Using Elk with PBEsol, we determined which pressure brings the Fermi velocity of AlNi (CsCl type) to 7.49 ×10⁵ m/s, allowing a deviation of 0.01 ×10⁵ m/s. Runs are available at 0, 2.5, 5 and 7.5 GPa and at no other settings.

A calculation at 5 GPa gives a value of 7.45 ×10⁵ m/s.

This is too low, and since a single run does not indicate which direction to take, a second run was performed at 2.5 GPa. It gives 7.39 ×10⁵ m/s.

A linear estimate based on the last two points places the target near 6.7 GPa. We therefore ran at 7.5 GPa, the closest setting available, and obtained 7.49 ×10⁵ m/s.

With the target of 7.49 ×10⁵ m/s now matched within the tolerance, the search ends after three runs.